Target: a band gap of 3.25 eV for AlBN2 (P3m1), within 0.04 eV, set by thickness of a film with (11-20) faces. Runs use r2SCAN in GPAW. The choice of setting is restricted to 4.3, 5.7, 7.1 and 8.6 Å.

At 5.7 Å, the first result is 2.90 eV.

The value is too low. With only one run, the direction is unknown, so 4.3 Å is tried next and gives 2.45 eV.

Turning to the other side, a run at 7.1 Å gives 2.98 eV.

The last step went the right way but not far enough, so the next run is at 8.6 Å, further on. It gives 3.23 eV.

The result is within the tolerance, so the search stops here, after four runs.